### Search among crystals of space group P6/mmm for a specified volume per atom

For a set of 11 crystals of space group P6/mmm, a candidate with a volume per atom of 12.72 Å³, within 0.20 Å³, was sought. The calculations were performed with VASP 6.6.1 and PBE+U, one candidate at a time.

The following table gives the known mean atomic mass for each candidate.

| candidate | mean atomic mass (u) |
|---|---|
| GdV6Si2Ge4 | 62 |
| EuY2Ga6Ni9 | 71 |
| GdFeNi3B | 67 |
| EuMn6Ga2Sn4 | 84 |
| GdMn6Sn6 | 92 |
| Eu5Ag19B6 | 96 |
| PrEuPt8C2 | 156 |
| EuGa2Ir3 | 145 |
| Eu2PdSi3 | 82 |
| EuCo4C | 67 |
| EuGa2Co3 | 78 |

For crystals of space group P6/mmm, earlier results indicate that the volume per atom is mostly larger when the mean atomic mass is higher. This relation was applied in selecting the candidates.

The first candidate was EuMn6Ga2Sn4, for which a volume per atom of 17.46 Å³ was obtained. This result is too high, so a crystal with a lower mean atomic mass was chosen next: GdFeNi3B, whose mean atomic mass is 67 u. It gave 12.78 Å³. This crystal is therefore the one that was sought, and the search was ended.